### Finding the biaxial strain in the (001) plane at which HfTi3O8 (Immm) has a given band gap

The task is to find the biaxial strain in the (001) plane at which HfTi3O8 (Immm) has a band gap of 2.357 eV. A deviation of 0.020 eV is allowed. Each run is a calculation with r2SCAN, done in GPAW. The allowed settings are 0, +1.2, +2.4 and +3.6 %. We cannot run a calculation at any other setting.

We start at 0 %. The result is 2.383 eV.

The first run used a setting at one end of the range, and its value is too high. Only settings on one side remain. The next run uses +2.4 %. It gives 2.230 eV.

Now the target is bracketed by 0 % and +2.4 %. A run at +1.2 % gives 2.308 eV.

The answer is that no available setting works. The target 2.357 eV lies between the results of the neighbours 0 % and +1.2 %, and both are outside the tolerance. The closest is 0 %, giving 2.383 eV. A straight line through the two results reaches the target near +0.4 %.